# Finding a crystal of the required density among crystals that contain chlorine

Aim: find among 11 crystals that contain chlorine one whose density is 6.264 g/cm³, within 0.200 g/cm³. Candidates are run one by one with rev-vdW-DF2 in VASP. For guidance, the known mean atomic mass of each candidate:

| candidate | structure | mean atomic mass (u) |
|---|---|---|
| FeCl2 | C2/m | 42 |
| PdBrCl | Cc | 74 |
| CuBiCl2O | Cmcm | 72 |
| NbBiCl | P3m1 | 112 |
| Ag4NCl | P-6m2 | 80 |
| CdSnCl4 | C2/m | 62 |
| Fe2AsCl | P4mm | 56 |
| LiAuReCl6 | R3 | 67 |
| MnCrCl6 | R3 | 40 |
| TiWP2Cl2 | P-6m2 | 61 |
| Ti2TeCl2O | Pmm2 | 52 |

For crystals that contain chlorine, earlier data show a higher density mostly accompanying a higher mean atomic mass. That trend informs which candidate comes next. The calculation for Fe2AsCl, the first candidate, gives 5.194 g/cm³. That is too low, so a crystal with a higher mean atomic mass is next: LiAuReCl6, whose mean atomic mass is 67 u. It gives 4.956 g/cm³. LiAuReCl6 went the wrong way, contrary to the rule of thumb. Clearly mean atomic mass does not settle the matter on its own, and we carry on. Since that is too low, Ag4NCl is run next for its higher mean atomic mass (80 u). It gives 7.912 g/cm³. Too high. Moving to a lower mean atomic mass, we try CuBiCl2O (72 u), which gives 6.319 g/cm³. This is the crystal we were looking for, so the search stops here.